Take LaLuO3 (C2/m). We change its strain along [100] under uniaxial stress until the band gap is 3.889 eV, within 0.005 eV. The calculations are vdW-DF2, done in SIESTA. The atoms were not relaxed in these runs. That step had been done before, with r2SCAN. The catch is that runs exist for -1, 0, +1 and +2 % and for nothing in between.

Start with 0 %. The value comes out at 3.853 eV. Too low. With only one point, the direction is unclear. A second run at +1 % gives 3.827 eV. The last two runs define a straight line. That line reaches the target around -1.4 %. So we go to -1 %, which gives 3.889 eV. That result falls inside the tolerance. The search ends here, with three runs in total.